At which biaxial strain in the (0001) plane does NaCoO2 (R-3m) have an in-plane stress of 7.50 GPa, to within 0.80 GPa? Calculations with r2SCAN in VASP 6.6.1 are used to answer this. The available settings are -2, -1, +1 and +2 %, and runs at settings in between are not possible.

Starting at +1 %, the calculation gives 3.88 GPa. The value so far is too low. Because more stretching needs more tensile stress, the next run uses +2 %, which gives 7.56 GPa. With this result inside the tolerance, no further runs are needed.